The task is to find, among 9 crystals of the CsCl type, one whose maximum zone-centre phonon frequency without LO shift is 265.7 cm⁻¹, within 9.0 cm⁻¹. Candidates are calculated one after another with PBEsol+U in VASP. We start from the volume per atom of each candidate, known from earlier calculations:

```
candidate  volume per atom (Å³)
ScAl                     18.728
LiAg                     14.897
CdAg                     18.171
GdAg                     23.535
MnAl                     12.373
MgCd                     20.587
LaAg                     26.390
ScAg                     19.387
TiAl                     15.721
```

Earlier results for crystals of the CsCl type point to a trend. A larger volume per atom mostly comes with a lower maximum zone-centre phonon frequency without LO shift, so we pick candidates accordingly.

1. We start with LiAg. Its maximum zone-centre phonon frequency without LO shift comes out as 343.8 cm⁻¹.
2. The value is above the target. A larger volume per atom is therefore sought, and CdAg (18.171 Å³) is calculated next, giving 138.7 cm⁻¹.
3. Following a straight line through the last two points, we look for a volume per atom near 16.144 Å³. That leads to TiAl (15.721 Å³), with a result of 322.9 cm⁻¹.

The search ends here without a match. Going by the results so far and the rule that guided the search, the crystal we want should have a volume per atom between 15.721 Å³ and 18.171 Å³, but none of the untried candidates falls in that range. The closest result came from TiAl, at 322.9 cm⁻¹.